Out of 12 crystals that contain germanium, we want the one with a formation energy of -2.12 eV/atom, within 0.10 eV/atom. Calculations use PBEsol in ABINIT 10.8.3 and treat one candidate at a time.

From earlier calculations we have the following values of volume per atom for the candidates.

```
candidate      structure  volume per atom (Å³)
SiGeO4              Pnc2                  8.43
NaLiGeTeO6            R3                 11.97
Cs2GeI3Cl3           R3m                 37.14
Hf2SiGeO8            I-4                  9.89
ZrHfGe2O8            I-4                 10.29
AlGe                Cmmm                 17.40
Sc2GeTe4            Cccm                 28.09
LiGaGe      half-Heusler                 17.49
GeBi2S4            I-4m2                 23.95
Si2GeSnO8            P-1                  9.21
GeSnO4            I4_1md                 10.85
ZnGeN2              R-3m                  9.48
```

In earlier work on crystals that contain germanium, crystals with a larger volume per atom mostly had a higher formation energy. We rely on this trend, within crystals that contain germanium, to pick the next candidate.

We start with Cs2GeI3Cl3 and obtain -1.24 eV/atom. That is too high, so the next candidate has a smaller volume per atom: Sc2GeTe4, with 28.09 Å³. It gives -0.80 eV/atom. The result for Sc2GeTe4 moved away from the target, against the rule of thumb. So the volume per atom is not all that counts, and we continue the search. Being too high, this points towards a smaller volume per atom. The candidate AlGe, with a volume per atom of 17.40 Å³, gives 0.15 eV/atom. This is a step in the wrong direction: AlGe moved away from the target even though the volume per atom suggested otherwise. We carry on. Since the value is too high, the next candidate should have a smaller volume per atom. SiGeO4 (8.43 Å³) is chosen and gives -2.21 eV/atom. This crystal matches the target of -2.12 eV/atom, and the search ends after four runs.